## Locating the biaxial strain in the (10-10) plane at which Si4Sn (R-3m) reached the desired density

We sought the biaxial strain in the (10-10) plane at which Si4Sn (R-3m) had a density of 3.37 g/cm³, within 0.01 g/cm³, and answered the question with PET-OMat-S in UPET. Calculations could be performed at -2.4, -1.2, 0, +1.2 and +2.4 %, and at these settings alone.

A first run was made at +1.2 %. It gave 3.25 g/cm³.

So far the result had been too low. It is known that stretching a crystal usually lowers its density. The search therefore moved to -1.2 %, and this gave 3.37 g/cm³. It fell within the tolerance, so the search stopped at this point.